The question for H4SeCN2 (Pmc2_1) is this: at which pressure does its volume per atom come to 10.3 Å³, within 0.1 Å³? Calculations with rVV10 in VASP 6.6.1 will tell us. Here the choice is limited: a run can be performed at 0, 1, 2 and 3 GPa, and at no other setting.

Our first run is made at 1 GPa and returns 10.8 Å³. To correct a value that is too high, we use the fact that pressure lowers the volume per atom. It points to 3 GPa as the next setting, for which we find 9.9 Å³.

If we draw a straight line through the last two results, it meets the target at roughly 2.1 GPa. We therefore run at 2 GPa, the closest setting available, and obtain 10.3 Å³. The result therefore lies close enough to the target of 10.3 Å³, and we stop after three runs.